The thickness of a film with (010) faces at which CrSb2 (Pnnm) reaches a chosen density of states near the Fermi level

We look for the thickness of a film with (010) faces that brings the density of states near the Fermi level of CrSb2 (Pnnm) to 0.434 states/eV per atom, allowing a deviation of 0.001 states/eV per atom. Each run uses r2SCAN in the unnamed code. These calculations use structures that had already been relaxed with PBE. Only the settings 3.4, 6.9, 10.3 and 13.8 Å are available for the runs, so the answer has to be one of these.

The search begins with a run at 6.9 Å, which gives 0.439 states/eV per atom.

This is too high, and a single run does not show which way to go, so a second run is made at 3.4 Å. It gives 0.658 states/eV per atom.

The direction was wrong, so we go to the other side and run at 10.3 Å. The result is 0.434 states/eV per atom.

This meets the target of 0.434 states/eV per atom within the tolerance, and the search ends.